At which share of K replaced by Rb does KI (rock salt) have a Debye temperature of 110 K? Tolerance 1 K. Runs use PBEsol in VASP. The available settings are 0, 25, 75 and 100 %. Nothing in between can be run.

At 75 % the value is 114 K. Over the target. A second setting is needed, 100 %. Result is 110 K. This is within the tolerance of the target. The search ends.